The aim was to find the strain along [111] under uniaxial stress at which the band gap of SrGe2PbO6 (Fm-3m) came to 0.489 eV, within 0.006 eV. The runs used r2SCAN in VASP. Only a fixed set of settings was available for the simulations: -1.5, -0.75, 0, +0.75 and +1.5 %.

Starting at 0 %, the calculation returned 0.438 eV. That was too low, and a single run could not show which way to go, so a second run followed at -1.5 %. It gave 0.508 eV. Fitting a straight line to the last two runs gave an estimate of about -1.09 %. The closest available setting was -0.75 %, and it yielded 0.477 eV. The target of 0.489 eV lay between the results for -1.5 % and -0.75 %, two neighbouring settings, but neither came within the tolerance. The closer of the two was -0.75 %, at 0.477 eV. A straight line between the two results reached the target at about -1.04 %.